### Selecting from crystals of space group I4/mmm that contain nitrogen on the basis of shear modulus

To find which of 11 crystals of space group I4/mmm that contain nitrogen reaches a shear modulus of 173 GPa within 5 GPa, calculations with MACE-MPA-0 in MACE 0.3.16 are made candidate by candidate.

Earlier calculations provide the formation energy for every candidate, as collected in the following table.

| candidate | formation energy (eV/atom) |
|---|---|
| Sc3In2N5 | −1.032 |
| Sc2Al2As3N | −0.793 |
| Sc2GaInN4 | −0.860 |
| YSc2InN4 | −1.282 |
| Hf3CN2 | −1.618 |
| ZnCd2N2 | 0.422 |
| Zr2MoN3 | −1.254 |
| ZrNb2CN2 | −0.987 |
| TaNb4N5 | −0.955 |
| Ti2Nb2C3N | −0.936 |
| Hf2Mo3N5 | −0.876 |

Since earlier results for crystals of space group I4/mmm that contain nitrogen show a higher formation energy mostly going with a lower shear modulus, the candidates are chosen accordingly.

First comes Sc3In2N5, with a shear modulus of 112 GPa. Next, because the value is too low, comes Hf3CN2, whose formation energy of −1.618 eV/atom is lower. Its result is 173 GPa. The crystal thus meets the target within the tolerance, and the search ended.